The task is to find, among 12 crystals that contain gallium, a crystal whose shear modulus is 81.4 GPa to within 4.0 GPa. Each candidate is calculated separately using UPET with PET-OMAD-S.

Earlier calculations already provide the volume per atom of each candidate. I list these values here.

| candidate | structure | volume per atom (Å³) |
|---|---|---|
| Ga2In4Sb3P3 | P3m1 | 27.8 |
| Ga5AsP2N2 | R3m | 16.8 |
| GaInSeS | P2_1 | 22.6 |
| LiGaS2 | P-3m1 | 16.2 |
| ScAlGa4N6 | P3m1 | 11.7 |
| GaIn4P5 | I-4m2 | 24.3 |
| Zr2GaBi | Amm2 | 21.5 |
| AlGa2As2P | Cm | 21.9 |
| GaB3As4 | P-43m | 15.7 |
| Y2GaN3 | Cm | 15.0 |
| YSc6GaN8 | C2 | 11.4 |
| Sc3GaInN5 | Cm | 11.1 |

Earlier results for crystals that contain gallium indicate that the shear modulus tends to be lower when the volume per atom is larger, so I chose candidates with this in mind.

The first candidate is Y2GaN3, with a shear modulus of 39.1 GPa.

The value is below the target. I therefore chose Sc3GaInN5, with its smaller volume per atom of 11.1 Å³, and got 116.0 GPa.

A straight line through the last two results puts the target at a volume per atom of about 12.9 Å³. Of the remaining candidates, ScAlGa4N6 comes nearest (11.7 Å³), and it gives 79.2 GPa.

With this result, I have found the crystal I was looking for, after three runs.